**Searching crystals that contain arsenic for a given band gap**

The question is which of 10 crystals that contain arsenic reaches a band gap of 0.537 eV, give or take 0.090 eV. Each candidate gets its own PBEsol calculation in VASP. The structures themselves were relaxed beforehand with PBE.

We already have the mean atomic mass for every candidate, listed below.

```
candidate            mean atomic mass (u)
AlAsO4 (I-4)                           28
ScNb2AsS4 (P-3m1)                      54
AlGa2As3 (Cc)                          65
Al3Ga3Sb2As4 (Cm)                      69
Ga2SbAs (Pmn2_1)                       84
LaMn2Ir2As12 (C2/m)                    90
Zn3As2O8 (C2/c)                        36
Ba3Cd2As4 (C2/m)                      104
CaCdCoAs2 (I-4m2)                      72
GaAlAs2 (R3m)                          62
```

Here's a helpful pattern: among crystals that contain arsenic, the mean atomic mass and the band gap tend to move in opposite directions. A higher mean atomic mass mostly means a smaller band gap. We begin with Ga2SbAs and get a band gap of 0.000 eV. Too low. Next is CaCdCoAs2, whose mean atomic mass is lower at 72 u, and it gives 0.000 eV. Since the result is below the target, we pick GaAlAs2 with its lower mean atomic mass of 62 u. That gives 0.576 eV. That matches the target of 0.537 eV within the tolerance, so this crystal is the one we wanted.